Goal for GeSiC2 (P3m1): find the share of Ge replaced by Pb that gives a lattice parameter c of 5.90 Å, to within 0.03 Å. Runs are done in MACE 0.3.16 at the MACE-MPA-0 level. We can set up runs at 0, 33.3, 66.7 and 100 % and at no other setting.

First run at 0 %: 5.25 Å.

With the first run at the end of the range and the result too low, the search can only go one way. 66.7 % comes next and gives 5.63 Å.

The last step went the right way but not far enough. Further on, at 100 %, the value is 5.88 Å.

That is within the tolerance of the target, so the search stops here.